At what strain along [110] under uniaxial stress is the uniaxial stress of ScInN2 (P4/mmm) equal to 2.0 GPa, within 0.3 GPa? LAK calculations in VASP give the answer. Calculations can be done at -1, -0.5, +0.5 and +1 % and at no other setting.

The first run, at −1 %, gives −2.9 GPa.

The current value is too low. It is known that more stretching needs more tensile stress. This points to −0.5 %, and the run there gives −1.5 GPa.

The last step moved toward the target but fell short. A run further on, at +0.5 %, gives 1.1 GPa.

By a straight line through the last two points, the target lies at about +0.85 %. +1 % is the nearest setting and gives 2.2 GPa.

The result lies within the tolerance, so no further run is needed.